At which thickness of a film with (10-10) faces does the surface energy of Al2Ru (CdI2 type) come to 1.774 J/m², within 0.005 J/m²? The question is addressed by calculations with PBEsol, carried out in the unnamed plane-wave code. Runs can be carried out at 4.9, 9.9, 14.8 and 19.8 Å, and at no other settings.

The first run, at 14.8 Å, gives 1.790 J/m². A second run at 9.9 Å serves to find the direction, as the first value is too high. This run yields 1.774 J/m². That value is acceptable, and the search is complete.